Among 10 crystals that contain carbon, a crystal is sought whose shear modulus is 156 GPa ± 4 GPa. Candidates are calculated one by one with PET-MAD-S 1.6 in UPET. Known formation energy of the candidates (earlier calculations):

| candidate | structure | formation energy (eV/atom) |
|---|---|---|
| Si9GeC4 | Cm | 0.1782 |
| TaC | NiAs type | -0.3678 |
| NbVC2 | P4/mmm | -0.5747 |
| Nb3Al2WC2 | P3m1 | -0.4707 |
| Si22SnC | Amm2 | 0.0836 |
| ZrTi2WC4 | I-4m2 | -0.7641 |
| Hf4CN2 | I-4m2 | -1.4837 |
| Zr6Hf2C3N5 | C2 | -1.6960 |
| HfMoC | P31m | -0.5493 |
| Si5Ge2Sn2C | Imm2 | 0.3086 |

For crystals that contain carbon, earlier results indicate that the shear modulus is mostly lower where the formation energy is higher. The search uses this as a guide. The first run, on Si9GeC4, yields 91 GPa. Since the value lies below the target, NbVC2 is chosen for its lower formation energy of -0.5747 eV/atom. It yields 153 GPa. The tolerance is met, and this crystal is the one looked for. The search took two runs.